Among 13 crystals of space group Cmcm, one with a bulk modulus of 50.1 GPa, within 9.0 GPa, is sought. Calculations use PET-OMAD-S in UPET, one candidate per run.

Known volumes per atom of the candidates, from earlier calculations, are as follows.

\begin{tabular}{lr}
\hline
candidate & volume per atom (Å³) \\
\hline
CaGe & 24.0 \\
Al2Cu & 14.1 \\
MgSO4 & 11.1 \\
BaSn & 38.2 \\
Zr2HfN3 & 11.6 \\
CaSn & 29.3 \\
VAlO4 & 10.8 \\
AlMoB & 11.5 \\
Pd3Mo2 & 14.7 \\
K2AgP & 27.3 \\
WMoO5 & 17.5 \\
Pt6Si2Ge & 15.6 \\
YGe & 22.0 \\
\hline
\end{tabular}

Within crystals of space group Cmcm, earlier results link a larger volume per atom to a lower bulk modulus in most cases. The selection relies on this.

1. Starting with Al2Cu, the calculated bulk modulus is 97.5 GPa.
2. Since the value exceeds the target, WMoO5 is chosen next for its larger volume per atom of 17.5 Å³. Result: 147.2 GPa.
3. Contrary to expectation, the result for WMoO5 moved away from the target. This shows that the volume per atom does not account for everything. The search continues from here. To bring the value down, a crystal with a larger volume per atom is taken: CaSn, at 29.3 Å³. Its result is 38.5 GPa.
4. A straight line through the last two results places the target at a volume per atom of about 28.0 Å³. Of the remaining candidates, K2AgP is nearest, at 27.3 Å³, and gives 23.5 GPa.
5. The rule of thumb fails for K2AgP, whose result moved away from the target. The volume per atom is not the sole influence. Further candidates follow. To raise the value, a crystal with a smaller volume per atom is taken: CaGe, at 24.0 Å³. Its result is 47.5 GPa.

The target of 50.1 GPa is met by this crystal, and the search stops here.